This search looks for the share of Ni replaced by Pd that brings the density of FeCo2Ni5 (Pm) to 10.0 g/cm³. A deviation of up to 0.1 g/cm³ is accepted. All runs use PBEsol in VASP. Only the settings 0, 40, 60, 80 and 100 % were available for the runs.

The starting point is 80 %. It gives 10.7 g/cm³.

This is too high. One run does not show which direction to go, so a second run is made at 40 %. It gives 10.0 g/cm³.

This is close enough to the target value of 10.0 g/cm³. The search therefore ends.